The aim was a minimum direct gap of 2.934 eV for MgAl2C2 (P-3m1), with a tolerance of 0.004 eV, reached by varying the biaxial strain in the (0001) plane. All runs were done in FLEUR at the PBEsol level. Runs were available for -1.2, 0, +1.2 and +2.4 %, and only for these.

Starting at 0 %, the calculation returned 2.927 eV. A second run was made at +1.2 %, because the value was too low and one run did not show the direction. This run gave 2.834 eV. Going the other way, the next run at −1.2 % gave 2.945 eV. Between the neighbouring settings −1.2 % and 0 %, the results bracketed the target of 2.934 eV, yet neither lay within the tolerance. The nearer of the two was 0 %, at 2.927 eV. Interpolating in a straight line gave about −0.5 % for the target.